For Ca2ScVO6 (I4/m), the question is which biaxial strain in the (001) plane gives an in-plane stress of -3.4 GPa within 0.6 GPa. It is answered with r2SCAN+rVV10 calculations, run in the unnamed plane-wave code. Runs are possible at -2, -1, +1 and +2 %, and not at any setting in between.

Starting at +1 %, the calculation gives 2.9 GPa.

Here the value is too high, and more stretching needs more tensile stress. This points to -2 % as the next setting, which yields -6.6 GPa.

Drawing a straight line through the two latest points puts the target at roughly -1.0 %. At -1 %, the nearest available setting, the result is -3.2 GPa.

The result lies within the tolerance, and the search stops here.